# Strain along [001] under uniaxial stress required for a given transverse strain of SnH5CI3N2 (Amm2)

Calculations with r2SCAN in VASP determine which strain along [001] under uniaxial stress brings the transverse strain of SnH5CI3N2 (Amm2) to -0.3 %, within 0.1 %. Runs are possible only at the following settings: -2.4, -1.2, +1.2 and +2.4 %.

Starting point: +2.4 %, with a result of -0.6 %.
With the result too low, the search turns to the side indicated by physics: a crystal that is stretched in one direction usually shrinks across it. Accordingly, -1.2 % is run next and returns 0.3 %.
A straight line through the last two runs reaches the target at about +1.2 %. The nearest available setting is +1.2 %, which gives -0.3 %.
The result matches -0.3 % within the tolerance. The search ends here.